One at a time, candidates from 14 crystals that contain carbon are calculated with WC in SIESTA, until one shows an effective electron mass of 0.82 mₑ within 0.04 mₑ. The table below lists the band gap of every candidate, taken from earlier calculations.

```
candidate        structure  band gap (eV)
HfSiC2                P3m1          1.186
SnC            zinc blende          0.852
GeC            zinc blende          1.591
GeC2O6                C222          3.890
NaCO2               P2_1/c          3.276
Ag2CO3              P2_1/m          0.493
Na2PdC2              P-3m1          0.794
AlCuC2O6               R-3          1.292
Li2Mg2CS              P4mm          1.035
Cu4SiCO6                C2          1.543
MgCO3                 R-3c          4.896
Mg2Ag2CS              P4mm          0.338
ZnCO3                 R-3c          3.757
BaPbC2S2N2Cl2           Pm          2.675
```

Earlier results for crystals that contain carbon show that those with a larger band gap mostly have a larger effective electron mass. This guides the choice of the next candidate. The calculation for Mg2Ag2CS, the first candidate, gives 0.11 mₑ. Since the value is too low, the search turns to a larger band gap, choosing GeC (1.591 eV). It gives 0.32 mₑ. By a linear estimate from the last two results, the target lies near a band gap of 4.574 eV. The closest remaining candidate is MgCO3 (4.896 eV), which gives 1.20 mₑ. Joining the last two results with a straight line points to a band gap of roughly 3.469 eV. Of those left, NaCO2, at 3.276 eV, is nearest. It gives 3.01 mₑ. With NaCO2, the value moved the wrong way despite the rule of thumb, showing that the band gap alone does not decide the outcome. The search continues from here. Since the value is too high, the search turns to a smaller band gap, choosing BaPbC2S2N2Cl2 (2.675 eV). It gives 0.81 mₑ. Since the value is within the tolerance, this crystal is the answer, and no further crystals need to be checked.